# Searching among single layers for a wanted electron affinity

In this part I wanted to find out which of 11 single layers has an electron affinity of 3.9 eV, within 0.1 eV. I calculated the electron affinity for one candidate at a time with PW91 in SIESTA.

The following table shows the band gap of the candidates, as known from earlier calculations.

```
candidate    band gap (eV)
AsI3                   2.2
Al2Cl5F                5.3
TiSn2S6                0.5
CrCl3                  1.8
PbCl2                  3.1
GaHO2                  2.8
BiI3                   2.6
HfPtSe4                0.9
Bi2Sb2Te3S3            0.7
GeSn3Se7S              0.5
HfPt2S6                1.5
```

Among single layers, a larger band gap mostly goes with a smaller electron affinity, according to earlier results. This helped me decide which candidate to try.

The search started with GeSn3Se7S, whose electron affinity turned out to be 5.5 eV.

This was too high, so I chose a crystal with a larger band gap next: GaHO2, whose band gap is 2.8 eV. It gave 3.0 eV.

From a linear estimate based on the last two results, the target should lie near a band gap of 2.0 eV. The closest remaining candidate was CrCl3, at 1.8 eV, which gave 5.1 eV.

The straight line through the two most recent results meets the target at a band gap of about 2.4 eV. The nearest candidate still left was AsI3 (2.2 eV), which gave 3.9 eV.

This crystal matches the target of 3.9 eV within the tolerance, which ended my search.